At which biaxial strain in the (001) plane does the maximum zone-centre phonon frequency without LO shift of BaTiO3 (P4mm) reach 489.31 cm⁻¹, within 3.00 cm⁻¹? This is answered here by calculations with PBEsol in VASP 6.6.1. The runs were limited to -2, -1, 0, +1 and +2 %, and any answer has to be chosen from among these settings.

The first run, at −2 %, gives 555.25 cm⁻¹. The search began at one boundary of the settings, where the value proved too high. Moving to the only side left, it tries −1 % and finds 532.31 cm⁻¹.

The last two results, joined by a straight line, reach the target at about +0.9 %. Taking the nearest available setting, +1 %, gives 501.37 cm⁻¹. A linear estimate from the last two results puts the target near +1.8 %. We run the closest available setting, +2 %, and obtain 490.02 cm⁻¹. This is within the tolerance, so the search ends here.

For reference, the runs described in this section are listed below in the order they were performed.

| strain (%) | max. phonon at Γ, no LO shift (cm⁻¹) |
|---|---|
| −2 | 555.25 |
| −1 | 532.31 |
| 1 | 501.37 |
| 2 | 490.02 |